We sought the pressure at which the lattice parameter a of RuAs2 (Pnnm) reaches 5.32 Å to within 0.01 Å, using PBEsol calculations in VASP 6.6.1. Runs are available at 0, 4, 8 and 16 GPa and at no other settings.

We began at 0 GPa, which yielded 5.43 Å. The value obtained so far was too high. Since pressure usually shortens the lattice parameters, the next run used 8 GPa, which gave 5.37 Å. The last two results, joined by a straight line, point to about 14.7 GPa. A calculation at the nearest available setting, 16 GPa, gave 5.32 Å. The result is within the tolerance, and no further runs were needed. In total the search took three runs.

A complete record of these runs, given in the order in which they were performed, appears in the table below.

```
pressure (GPa)  a (Å)
0                5.43
8                5.37
16               5.32
```